We look for the biaxial strain in the (110) plane that brings the minimum direct gap of PbTiO3 (P4mm) to 2.12 eV within 0.01 eV, calculating with PBE in CP2K 2026.2. Before these calculations, the crystal structures had been relaxed with PBEsol. The possible settings for a run are limited to -1.5, -1, -0.5 and 0 %, so the answer has to be found among these values.

We begin at −1 %, which yields 2.03 eV. The value is too low so far. To learn how it responds, the next run is at −1.5 %, giving 1.98 eV. A straight line through the last two runs reaches the target at about −0.10 %. The nearest available setting is 0 %, which gives 2.11 eV. This value satisfies the tolerance, so the protocol stops at this point.

To close the protocol, the runs are listed below in the same order in which they were made.

```
strain (%),minimum direct gap (eV)
-1,2.03
-1.5,1.98
0,2.11
```